An effective hole mass of 1.21 mₑ, within 0.04 mₑ, is wanted from one of 16 crystals that contain nitrogen. Calculations with LAK in VASP 6.6.1 test the candidates one after another. Before these calculations, each structure was relaxed with r2SCAN. We already know the band gaps from earlier calculations. They are:

| candidate | band gap (eV) |
|---|---|
| ScGaBN3 (P-3m1) | 1.031 |
| Sc4InN5 (I4/m) | 1.514 |
| Al3In2B3N8 (Pm) | 2.688 |
| Ga2InBN4 (P3m1) | 1.527 |
| CaMgHN (C2) | 2.846 |
| AlIn3N4 (Pm) | 1.058 |
| Y2Al3B3N8 (Pm) | 1.989 |
| Cd4Si3GeN8 (P1) | 2.122 |
| AlGaIn2N4 (I-4) | 1.697 |
| AlIn2BN4 (I-4) | 2.092 |
| Sc2AlN3 (C2/m) | 1.065 |
| HfSn5N8 (I-4) | 1.109 |
| SnH5CI3N2 (Amm2) | 1.035 |
| Y3Sc4N7 (Cm) | 0.677 |
| HfGe5N8 (I-4) | 2.251 |
| B4PN3 (Cm) | 1.454 |

Earlier results on crystals that contain nitrogen show band gap and effective hole mass rising together in most cases. So a larger band gap points to a larger effective hole mass.

Starting with AlIn2BN4, we obtain 1.14 mₑ.

The result falls short of the target, so a larger band gap is needed. HfGe5N8 has 2.251 eV and gives 1.21 mₑ.

So HfGe5N8 is the answer, with 1.21 mₑ. In total, two runs were needed.